Among 12 crystals of space group Imm2, I looked for a band gap of 2.07 eV to within 0.07 eV, calculating one candidate at a time with r2SCAN+D4 in VASP. All structures were first relaxed with r2SCAN, and the calculations start from those.

Here is the mean atomic mass of each candidate, known in advance:

\begin{tabular}{lr}
\hline
candidate & mean atomic mass (u) \\
\hline
Ga3Sb2As & 87.94 \\
In3As2N & 84.72 \\
Ga3As2N & 62.17 \\
In2BSb3 & 100.95 \\
AlGaCu2O4 & 35.97 \\
Mg2Zn2CdO5 & 37.18 \\
AlIn4Sb5 & 109.51 \\
Al2GaBi3 & 125.10 \\
AlIn2SbP2 & 73.39 \\
AlGa4As4P & 63.65 \\
Zn5Te2Se3 & 81.90 \\
Mg2Zn3O5 & 32.47 \\
\hline
\end{tabular}

In earlier results for crystals of space group Imm2, a higher mean atomic mass is mostly paired with a smaller band gap. I used that pattern to decide which candidate to try. First up is In3As2N, with a band gap of 0.00 eV. Falling short of the target, I turned to a crystal with a lower mean atomic mass, Mg2Zn3O5 at 32.47 u. It gives 2.12 eV. With this, the search is over: this crystal is the one I was after.